**Which of the crystals that contain magnesium has the required band gap**

Among 9 crystals that contain magnesium, we seek one whose band gap is 4.0 eV, to within 0.1 eV. Each candidate is calculated in turn with PBE0@PBE, using GPAW. The geometries were not optimized anew: they had been relaxed beforehand with PBE. The table below gives the mean atomic mass of every candidate, which is known beforehand.

```
candidate	structure	mean atomic mass (u)
Mg2Al2GaInO8	Pm	29.7
MgZn3O4	P3m1	35.6
MgF2	rutile	20.8
Mg2SiSnN4	C2	31.4
MgZn5O6	P31m	37.3
MgCd2SnSe4	Pmm2	85.5
MgZn3O4	Pm-3m	35.6
CaMg2N2	P-3m1	23.3
MgZn7S8	P3m1	46.2
```

Earlier results for crystals that contain magnesium show that those with a higher mean atomic mass mostly have a smaller band gap. This guides the choice of the next candidate.

The first candidate is MgZn5O6. Its band gap comes out as 3.6 eV. The value lies below the target, which points to a crystal with a lower mean atomic mass. For MgZn3O4 (P3m1), with 35.6 u, the result is 3.6 eV. As the result is too low, we proceed to Mg2SiSnN4, whose mean atomic mass of 31.4 u is lower. The calculation gives 3.9 eV. This crystal is therefore the one sought, and the search ends here.